The task is to find, among 9 crystals that contain indium, a crystal with a shear modulus of 46.54 GPa. The tolerance is 0.90 GPa. The calculations use PET-MAD-S 1.6 in UPET, one candidate at a time.

The following table lists the formation energy of the candidates. Each value is taken from earlier calculations.

```
candidate         structure  formation energy (eV/atom)
Ga4InAs4N               R3m                      -0.335
Al2In3Sb3As2           Imm2                      -0.308
InCu4Sn               F-43m                       0.053
Al4Ga2In2As5N3           Pm                      -0.411
ScAlIn4As4N2           P3m1                      -0.374
Y6ScInN8               P2/m                      -1.762
In3SbAsP                 Cm                      -0.306
InAs            zinc blende                      -0.378
Ga2In2N3F3               R3                      -1.215
```

For crystals that contain indium, earlier results link formation energy and shear modulus. When the formation energy is higher, the shear modulus is mostly lower. This guides the search. The search begins with Y6ScInN8, which gives 109.82 GPa. This result is too high. A crystal with a higher formation energy is tried next. That is Al4Ga2In2As5N3, with a formation energy of -0.411 eV/atom. It gives 47.23 GPa. This is within the tolerance of the target. This crystal is the one we were looking for.